We looked for a crystal with a mean nearest-neighbour distance of 2.5346 Å, give or take 0.0080 Å, among 13 crystals that contain platinum. Candidates were calculated one by one with EAM in LAMMPS. We already have the mean atomic mass for all candidates, as shown here:

```
candidate             mean atomic mass (u)
AuPt7 (Fm-3m)                        195.3
FeCo2Pt (P4/mmm)                      92.2
CoNiPt (I4mm)                        104.2
FePdPt2 (I4/mmm)                     138.1
NiCu2Pt (C2/m)                        95.2
AlNi6Pt (P4/mmm)                      71.8
FeCuPt2 (P4/mmm)                     127.4
Fe2Co2Ni2PdPt (Pmmm)                  81.1
CoNi2Pd4Pt (R3m)                      99.6
Fe9CoPt2 (C2/m)                       79.3
Co2Ni4PdPt (Pmmm)                     81.8
FeNi3Pd3Pt (P-4m2)                    93.3
AlCoNiPt (Pmmm)                       84.9
```

Earlier results for crystals that contain platinum show that those with a higher mean atomic mass mostly have a larger mean nearest-neighbour distance. This helps decide which candidate to try next. The search begins with Fe2Co2Ni2PdPt, at 2.5554 Å. That is too high, so next comes a crystal with a lower mean atomic mass: AlNi6Pt, at 71.8 u. It gives 2.5379 Å. That matches the target of 2.5346 Å, so the search ends here.